The question here is which shear strain ε_xy sets the band gap of PbTe (rock salt) to 1.06 eV, within 0.01 eV, and we answer it with r2SCAN calculations in the unnamed code. The available settings are 0, +0.29, +0.57, +0.86, +1.14, +1.43, +1.71 and +2 %, and no others.

A first calculation at 0 % gives 1.09 eV. A first result above the target at the outermost setting leaves only one direction open. The search therefore turns to +1.14 % and finds 0.97 eV. From a linear estimate through the last two runs, the target lies at about +0.29 %. The closest setting we can use is +0.29 %, which gives 1.06 eV. The result meets the target within the tolerance, and the search stops after three runs.